**Finding a target band gap among crystals of space group Pmm2**

The question here was which of the 10 crystals of space group Pmm2 reaches a band gap of 2.656 eV to within 0.050 eV. I used PBE in Quantum ESPRESSO and calculated the candidates one after the other.

The table below lists the formation energy of each candidate, taken from earlier calculations.

```
candidate,formation energy (eV/atom)
GaInBiP,-0.0506
YSc3Ga2N6,-1.1526
CoNiCuIr,0.0732
BaPbAsBr,-0.8698
Rh3Ir,0.0314
YSc3Al2N6,-1.4831
YSc3In2N6,-1.0943
Al5GaAs3P3,-0.5228
Ca2TiSnO6,-2.5858
Cd4PTe2Br,-0.4057
```

Since earlier results for crystals of space group Pmm2 show that a higher formation energy mostly means a smaller band gap, I used the formation energy to decide where to look next.

My first calculation was for YSc3Al2N6, with a result of 0.548 eV. This was too low, so I chose a crystal with a lower formation energy next: Ca2TiSnO6, whose formation energy is -2.5858 eV/atom. It gave 2.687 eV. So this is the crystal I was searching for, and I stopped at this point.